## Minimum direct gap of AgGaS2 (I-42d) as a function of thickness of a film with (110) faces

Using r2SCAN in VASP 6.6.1, runs at several settings of the thickness of a film with (110) faces are made until the minimum direct gap of AgGaS2 (I-42d) lies within 0.01 eV of 2.36 eV. The available settings are limited to 6, 8, 10 and 12 Å.

A first calculation at 8 Å gives 2.23 eV. This is too low, and one run does not show in which direction to go, so a second run is made at 6 Å. It gives 2.36 eV. The target value 2.36 eV is reached within the tolerance, which ends the search.